The thickness of a film with (11-20) faces is sought at which ZrSiC2 (R3m) has a surface energy of 1.52 J/m² within 0.02 J/m². Each run is a PBEsol calculation in Quantum ESPRESSO. Calculations are available only at 4.9, 6.6, 8.2 and 9.9 Å.

A first run at 4.9 Å yields 1.76 J/m².

The first run used an extreme setting and gave a value that is too high, which leaves settings on one side only. The next is 8.2 Å, giving 1.46 J/m².

The target lies between the results at 4.9 Å and 8.2 Å, so the next run is at 6.6 Å, between them. It gives 1.52 J/m².

The result is within the tolerance, so the search stops here, after three runs.